I want to know at which strain along [0001] under uniaxial stress the mean nearest-neighbour distance of B2SbAs (R3m) comes to 2.1208 Å, within 0.0010 Å. To find out, I run PBEsol calculations in GPAW. I can only run the calculation at the following settings: -2, -1, 0, +1 and +2 %.

A run at +2 % comes first, and it yields 2.1287 Å. My result is too high at this point. Since stretching a crystal usually moves its atoms apart, the next setting should be 0 %. It gives 2.1133 Å.

The linear estimate from the last two runs puts the target at about +1.0 %. The nearest setting I can use is +1 %, and there I get 2.1209 Å. This result lies within the tolerance of the target value, so no further run is needed.